Solution sheet: minimum direct gap of crystals of space group I4/mmm

Goal: a minimum direct gap of 0.830 eV, within 0.090 eV. Candidates: 10 crystals of space group I4/mmm. Method: rSCAN in VASP 6.6.1, one candidate per run. Before these calculations, the structures were relaxed with PBEsol. The candidates and their known mean atomic mass are listed here.

```json
[
  {"candidate": "Ba3Bi2O6", "mean atomic mass (u)": 84.18},
  {"candidate": "Ba3Sc2O6", "mean atomic mass (u)": 54.35},
  {"candidate": "Y2Ga3N5", "mean atomic mass (u)": 45.70},
  {"candidate": "Y2In3N5", "mean atomic mass (u)": 59.23},
  {"candidate": "Y2Sc3N5", "mean atomic mass (u)": 38.27},
  {"candidate": "CsBrF", "mean atomic mass (u)": 77.27},
  {"candidate": "Ba3In2O6", "mean atomic mass (u)": 67.06},
  {"candidate": "Ba3Y2O6", "mean atomic mass (u)": 62.35},
  {"candidate": "Ba2MgI2Cl4", "mean atomic mass (u)": 77.17},
  {"candidate": "Y2Sc2InN5", "mean atomic mass (u)": 45.26}
]
```

Among crystals of space group I4/mmm, earlier results link mean atomic mass and minimum direct gap. A higher mean atomic mass mostly means a larger minimum direct gap. We pick candidates on that basis. Start with Ba3Y2O6. The result is 2.956 eV. The value is too high. A lower mean atomic mass should help, so we try Y2Sc3N5 (38.27 u). It gives 0.477 eV. Linear estimate for the mean atomic mass: about 41.70 u. Nearest remaining candidate: Y2Sc2InN5, with 45.26 u. Result: 0.663 eV. Draw a straight line through the last two results. It meets the target at a mean atomic mass of about 51.54 u. So we try Ba3Sc2O6, whose mean atomic mass is 54.35 u. It gives 2.333 eV. The last two results give a straight line. The target lies at a mean atomic mass of about 46.17 u. Of the candidates left, Y2Ga3N5 is closest (45.70 u). It gives 0.885 eV. This is the crystal we were looking for.